**Which of the crystals with the bcc structure has the wanted product of resistivity and mean free path**

Using r2SCAN in the unnamed code, we calculate the product of resistivity and mean free path of 10 crystals with the bcc structure one by one until we find a product of resistivity and mean free path of 5.77 ×10⁻¹⁶ Ω m² within 0.20 ×10⁻¹⁶ Ω m².

From earlier calculations we have the following values of volume per atom for the candidates.

```
candidate  volume per atom (Å³)
Sn                       26.841
La                       38.197
W                        15.908
Na                       37.653
Hf                       22.165
Mo                       15.649
Zr                       22.881
Nb                       18.009
Lu                       29.565
Rh                       14.334
```

In earlier work on crystals with the bcc structure, crystals with a larger volume per atom mostly had a larger product of resistivity and mean free path. We rely on this trend, within crystals with the bcc structure, to pick the next candidate.

The first candidate is Na, and its product of resistivity and mean free path comes out as 14.37 ×10⁻¹⁶ Ω m². That is too high, so the next candidate has a smaller volume per atom: Rh, with 14.334 Å³. It gives 4.21 ×10⁻¹⁶ Ω m². A straight line through the last two results puts the target at a volume per atom of about 17.914 Å³. Of the crystals left, Nb comes nearest (18.009 Å³), and it gives 3.96 ×10⁻¹⁶ Ω m². The value for Nb departs from the target, contrary to the guide. The volume per atom is evidently not the only thing that matters, so we keep searching. As the value falls short of the target, the next candidate is chosen with a larger volume per atom. This is Hf (22.165 Å³), which yields 5.53 ×10⁻¹⁶ Ω m². From the last two results, a linear estimate gives a volume per atom of about 22.800 Å³. Among the crystals not yet calculated, Zr is closest with 22.881 Å³. Its result is 5.76 ×10⁻¹⁶ Ω m². That makes it the crystal we set out to find.